Search over thickness of a film with (110) faces for a target surface energy of SnSe (rock salt)

The task is to find the thickness of a film with (110) faces at which SnSe (rock salt) has a surface energy of 0.469 J/m², within 0.007 J/m². The calculations use PBEsol in GPAW. The available settings are limited to 6.4, 10.6, 14.9 and 19.2 Å.

The first run, at 14.9 Å, gives 0.441 J/m². The value is below the target. With one point the direction is unknown. A second run at 19.2 Å gives 0.427 J/m².

The value moved away from the target, so the direction was wrong. A run on the other side, at 10.6 Å, gives 0.473 J/m². This is within the tolerance. The search ends.